### Finding the thickness of a film with (11-20) faces that gives ZrHfTiN3 (P3m1) a target surface energy

Target: a surface energy of 2.944 J/m² for ZrHfTiN3 (P3m1), to within 0.002 J/m², by varying the thickness of a film with (11-20) faces. Calculations were done with PBEsol in the unnamed plane-wave code. The settings open to us are limited to 4.7, 6.3, 7.8 and 9.4 Å.

We started at 4.7 Å, which gives 3.019 J/m². Starting from an extreme setting gave a value above the target. That leaves only the settings on one side, and 7.8 Å comes next, at 2.938 J/m². Between 4.7 Å and 7.8 Å the target must be crossed, so 6.3 Å comes next. It gives 2.943 J/m². That is within the tolerance of the target, so the search stops here.